I used PET-OMAD-S in UPET 0.3.1 to find which of 13 crystals that contain scandium reaches a density of 3.37 g/cm³. The tolerance was 0.20 g/cm³, and each run covered one candidate. Below is the mean atomic mass of each candidate, known before the search.

```json
[
  {"candidate": "ScGa2B3N6", "structure": "P3m1", "mean atomic mass (u)": 25.07},
  {"candidate": "ScInAg2", "structure": "Heusler", "mean atomic mass (u)": 93.88},
  {"candidate": "LaSc3InN5", "structure": "Imm2", "mean atomic mass (u)": 45.86},
  {"candidate": "Sc3AlInN5", "structure": "Cm", "mean atomic mass (u)": 34.67},
  {"candidate": "Y6ScGaN8", "structure": "C2/m", "mean atomic mass (u)": 47.51},
  {"candidate": "ScAuGe", "structure": "half-Heusler", "mean atomic mass (u)": 104.85},
  {"candidate": "Y2ScGaN4", "structure": "P4mm", "mean atomic mass (u)": 43.56},
  {"candidate": "Y3Sc2InP6", "structure": "P3m1", "mean atomic mass (u)": 54.77},
  {"candidate": "ScTaGa2", "structure": "Pmm2", "mean atomic mass (u)": 91.34},
  {"candidate": "YScCu2", "structure": "P4/mmm", "mean atomic mass (u)": 65.24},
  {"candidate": "ScBO3", "structure": "R-3c", "mean atomic mass (u)": 20.75},
  {"candidate": "Sc4AlGa3N8", "structure": "Pm", "mean atomic mass (u)": 33.00},
  {"candidate": "ScAl2Ga4AsN8", "structure": "I-4m2", "mean atomic mass (u)": 35.30}
]
```

Among crystals that contain scandium, a higher mean atomic mass mostly goes with a higher density. That is what earlier results show. It guided my choice here.

YScCu2 came first. Its density is 5.91 g/cm³. The value is too high. Next came ScGa2B3N6, with a lower mean atomic mass of 25.07 u. That gives 4.66 g/cm³. That is too high. So the next candidate has a lower mean atomic mass: ScBO3, at 20.75 u. It gives 3.47 g/cm³. So this is the crystal that meets 3.37 g/cm³.